r2SCAN+D3(BJ)-ATM calculations in the unnamed plane-wave code are used to find at which thickness of a film with (11-20) faces the mean nearest-neighbour distance of KCaCO3F (P-6m2) equals 1.7685 Å, within 0.0004 Å. The accessible settings are limited to 5.2, 7.7, 10.3 and 12.9 Å, and no intermediate values can be run.

Starting at 12.9 Å, the result is 1.7601 Å. Because the opening run used the extreme setting and fell short of the target, the remaining options all lie on one side of it. Next in line is 10.3 Å, with a result of 1.7619 Å. Right direction, but not far enough yet. At 7.7 Å, further along, the result is 1.7623 Å. A run further on, at 5.2 Å, follows because the last step went the right way but stopped short. It gives 1.7686 Å. Here the result falls within the tolerance, which concludes the search.

For reference, the complete set of runs is collected here in the order they were made.

| thickness (Å) | mean nearest-neighbour distance (Å) |
|---|---|
| 12.9 | 1.7601 |
| 10.3 | 1.7619 |
| 7.7 | 1.7623 |
| 5.2 | 1.7686 |